The question is which biaxial strain in the (001) plane brings the density of W3MoO12 (P4) to 6.303 g/cm³, within 0.020 g/cm³. Calculations with PET-OMAD-S in UPET answer it. The available settings are -2, -1, 0, +1 and +2 %. No others can be run.

The first run, at -1 %, gives 6.496 g/cm³.

So far the result is too high. Since stretching a crystal usually lowers its density, the next setting is +1 %. It gave 6.293 g/cm³. This is close enough to 6.303 g/cm³. The search is complete.